Task: among 11 crystals of space group I4/mmm, find one whose volume per atom is 15.36 Å³, within 0.90 Å³. Candidates are computed one after another. We use PBE+D3(BJ) in VASP 6.6.1. We already know the mean atomic mass of every candidate. The table lists these values.

```
candidate  mean atomic mass (u)
Pb                       207.20
Se3Br                     79.20
In                       114.82
Ga3Sb                     82.73
TiH2                      16.63
Cu                        63.55
YNi2P2                    53.65
I                        126.90
Na                        22.99
Hg                       200.59
PCS4                      28.54
```

We limit the rule to crystals of space group I4/mmm. For these, earlier results show that a higher mean atomic mass mostly means a larger volume per atom. The next candidate is chosen accordingly.

1. The search begins with Ga3Sb. It gives 20.87 Å³.
2. Too high. The next candidate needs a lower mean atomic mass. We take PCS4, at 28.54 u. The result is 15.34 Å³.

That is the crystal we wanted. The search took two runs.